This entry seeks the biaxial strain in the (100) plane at which Al8CoCuRh2 (Cmmm) has a volume per atom of 15.68 Å³. A deviation of 0.03 Å³ is accepted. The runs use PBE in VASP. Each run must use one of the settings -3, -2, -1 and 0 %.

The first run, at 0 %, gives 16.38 Å³. It is known that stretching a crystal usually gives it more volume. The value reached so far is too high. The next run therefore uses -1 %. Its result is 16.14 Å³.

A linear estimate from the last two runs puts the target near -2.9 %. The run is made at -3 %, the closest setting. The result is 15.69 Å³. The result matches the target of 15.68 Å³ within the tolerance. The search stops after three runs.